Films that contain aluminium with a given ionisation energy

The search seeks, among 12 films that contain aluminium, one with an ionisation energy of 5.94 eV to within 0.10 eV, calculating each candidate in turn with PBE0@PBE in GPAW 26.7.0. The crystal structures were relaxed beforehand with PBEsol. The band gap of each candidate, known from earlier calculations, is listed below.

\begin{tabular}{lrrr}
\hline
candidate & crystal structure & film & band gap (eV) \\
\hline
Al3In2As5(100) & Imm2 & 6.2 Å & 1.6 \\
Al2Ge2O7(001) & C2/c & 13.7 Å & 6.1 \\
Ga3AlN4(11-20) & P3m1 & 4.7 Å & 3.4 \\
Al3GaO6(11-20) & R-3 & 7.3 Å & 5.6 \\
AlInP2(11-20) & R3m & 4.0 Å & 3.4 \\
TaAlO4(010) & Pbcn & 5.6 Å & 7.1 \\
Al2S3(0001) & R-3c & 8.2 Å & 4.1 \\
AlIn2SbP2(010) & Imm2 & 8.5 Å & 1.9 \\
LiAlO2(11-20) & R-3m & 8.4 Å & 5.9 \\
AlN(110) & rock salt & 22.9 Å & 3.2 \\
Al2AsP(11-20) & R3m & 9.9 Å & 2.1 \\
Al4N3F3(100) & C2 & 4.1 Å & 2.4 \\
\hline
\end{tabular}

Earlier results for films that contain aluminium show that those with a larger band gap mostly have a higher ionisation energy, which guides the choice of candidates.

For Ga3AlN4(11-20), the first candidate, the ionisation energy comes out as 6.76 eV.

To lower the result, Al4N3F3(100), with a smaller band gap of 2.4 eV, is calculated next: 5.66 eV.

From the last two results, a linear estimate gives a band gap of about 2.7 eV. The closest candidate left is AlN(110) (3.2 eV), which gives 5.88 eV.

This meets the target of 5.94 eV within the tolerance, so the crystal is the one looked for.